Which of 8 crystals of space group P-31m has a formation energy of -0.68 eV/atom, within 0.06 eV/atom? To find out, we calculate the formation energy with rev-vdW-DF2 in CP2K 2026.2 for one candidate after another. Earlier calculations give the volume per atom for every candidate, as shown in the following table.

| candidate | volume per atom (Å³) |
|---|---|
| AlPbTe3 | 32.76 |
| GeSn2Se6 | 25.94 |
| AsI3 | 38.13 |
| ScI3 | 38.14 |
| AlGeTe3 | 30.71 |
| YI3 | 42.31 |
| Pt2SnS6 | 20.91 |
| BiI3 | 44.02 |

Earlier results for crystals of space group P-31m show that those with a larger volume per atom mostly have a lower formation energy. This guides the choice of the next candidate. Starting with ScI3, we obtain -1.62 eV/atom. Too low. Moving to a smaller volume per atom, the search takes GeSn2Se6, at 25.94 Å³, which returns -0.23 eV/atom. A straight line through the two latest results meets the target at a volume per atom of about 29.89 Å³, so the next candidate is AlGeTe3, at 30.71 Å³. It yields -0.26 eV/atom. Since the result exceeds the target, the next choice is AsI3, whose volume per atom of 38.13 Å³ is larger. It yields -0.53 eV/atom. The search ends here without a match. Judging by the results so far and the rule that guided the search, the crystal we are looking for should have a volume per atom between 38.13 Å³ and 38.14 Å³, but none of the candidates not yet computed falls in that range. The closest result came from AsI3, at -0.53 eV/atom.